Calculations with PET-OMat-S, carried out in UPET 0.3.1, are used to find the biaxial strain in the (001) plane at which Zn2CdS3 (I-4m2) has a strain normal to the plane of −1.315 %, to within 0.200 %. At settings other than -2, -1, +1 and +2 %, no runs could be done.

At −2 %, the first calculation yields 2.345 %. It is known that a crystal that is stretched in a plane usually gets thinner across it. With the current value too high, the search therefore moves to −1 %, where the result is 1.168 %.

Drawing a straight line through the two most recent results gives an estimate of about +1.1 %. At the nearest available setting, +1 %, the value is −1.190 %. The result therefore agrees with the target of −1.315 % within the tolerance, and no further run is needed.